This section determines the pressure required for ZrTi2TaSi4 (Pmmm) to reach a change in volume per atom of −5.0 % within 0.2 %. All runs were performed in VASP 6.6.1 at the PBEsol level. Only the settings 2, 4, 6 and 8 GPa can be used for the runs.

At 4 GPa, the first calculation yielded −2.7 %.

Being above the target, this value calls for a second run to show which way to go. At 2 GPa, −1.4 % was obtained.

Joining the last two results by a straight line puts the target at roughly 7.5 GPa. At 8 GPa, the nearest available setting, the result was −5.0 %.

The required value of −5.0 % is reproduced within the tolerance. No further settings were tried.